The question considered here is which pressure gives LaScAl2O6 (Imm2) a lattice parameter b of 7.3881 Å, to within 0.0030 Å. It is answered with PBEsol calculations carried out in Quantum ESPRESSO. The set of settings at which calculations were possible is limited to 0, 1.5, 3 and 4.5 GPa.

The search begins at 1.5 GPa, where the value obtained is 7.3665 Å. Given that the present result is too low, and given that pressure usually shortens the lattice parameters, the appropriate next setting is 0 GPa. It gives 7.3878 Å. The result is therefore within the tolerance, and the search concludes.